## Searching crystals that contain titanium for a target mean nearest-neighbour distance

The aim is to find, among 11 crystals that contain titanium, a crystal whose mean nearest-neighbour distance is 2.417 Å within 0.030 Å. Each candidate is calculated in turn with r2SCAN+rVV10 in the unnamed plane-wave code.

Known for all candidates is the mean atomic mass, listed here:

| candidate | structure | mean atomic mass (u) |
|---|---|---|
| ZrHf2TiS8 | P2/m | 63 |
| TiMnRh2 | Heusler | 77 |
| Ti2NiW | P4/mmm | 85 |
| Ti3W2MoSe12 | P-62m | 86 |
| Ti2BC | P2_1/m | 30 |
| TiNbW2Se4S4 | P-6m2 | 79 |
| TiAl | P4/mmm | 37 |
| ZrTiPb2O6 | P4/mmm | 65 |
| Ti2CrSe2S4 | P3m1 | 48 |
| TiSi3Sn2O12 | P2 | 31 |
| Ca2TiSnO6 | Fm-3m | 34 |

For crystals that contain titanium, earlier results show that the mean nearest-neighbour distance is mostly larger when the mean atomic mass is higher, so the next candidate is chosen with that in mind.

1. Calculated first, ZrHf2TiS8 gives a mean nearest-neighbour distance of 2.498 Å.
2. Too high, so the search moves to a lower mean atomic mass. Ti2CrSe2S4, at 48 u, gives 2.426 Å.

Its result matches the target of 2.417 Å within the tolerance, and the search stops after two runs.